For Al10Cu4Ru (R-3m), the biaxial strain in the (0001) plane is sought at which the volume per atom comes to 16.54 Å³, with a tolerance of 0.03 Å³. Each run is a MACE-MPA-0 calculation in MACE 0.3.16. Calculations are available only at 0, +0.8, +1.6 and +2.4 %.

The first run, at 0 %, gives 16.36 Å³.

So far the value is too low. It is known that stretching a crystal usually gives it more volume. The next run accordingly used +0.8 % and obtained 16.53 Å³.

This satisfies the tolerance around the target 16.54 Å³, and the search concludes after two runs.